We ask at which pressure the lattice parameter c of HfSnO4 (P-4m2) reaches 5.2281 Å, within 0.0080 Å, and answer this with calculations using PET-MAD-S 1.6 in UPET 0.3.1. Runs are available at 0, 3, 6, 9 and 12 GPa and at no other settings.

We begin at 0 GPa and obtain 5.3376 Å.

The current result is too high, and pressure usually shortens the lattice parameters. The next run therefore uses 6 GPa and yields 5.2422 Å.

We continue in the same direction to 12 GPa, since the last step did not go far enough. It gives 5.1667 Å.

The results at 6 GPa and 12 GPa fall on either side of the target. A run at 9 GPa, in between, gives 5.2025 Å.

Neither 6 GPa nor 9 GPa brings the result within the tolerance, although the target of 5.2281 Å lies between their values. The search therefore reports 6 GPa as the closest, with 5.2422 Å, and estimates from a straight line between the two that the target lies at about 7.1 GPa.